A search was made for the pressure at which the minimum direct gap of BN (zinc blende) equals 9.05 eV to within 0.01 eV, using PBEsol as implemented in Quantum ESPRESSO. Calculations are available only at 0, 4, 8 and 16 GPa, so the search is confined to these settings.

At 8 GPa, the initial run yields 8.96 eV.

The result lies below the target. To find out which way to go, a further run at 16 GPa was performed, which gives 9.05 eV.

This lies within the tolerance, and the search ended there.